## Adjustment of isotropic strain to reach the required pressure of BP (zinc blende)

The task was to find the isotropic strain at which the pressure of BP (zinc blende) reached -2.68 GPa, within 0.70 GPa. This was determined with r2SCAN calculations in the unnamed plane-wave code. The calculations could be set up at -3.43, +0.54, +0.93 and +3.28 % and at no other settings.

The search started at +0.93 %, which gave -4.47 GPa. The last result was too low. The next setting, -3.43 %, was chosen on the side indicated by the fact that compressing the lattice raises the pressure. It gave 21.55 GPa. A straight-line estimate through the last two results gave roughly +0.63 %. Rounded to the nearest available setting, +0.54 %, this yielded -2.66 GPa. This was within the tolerance, and the search ended after three runs.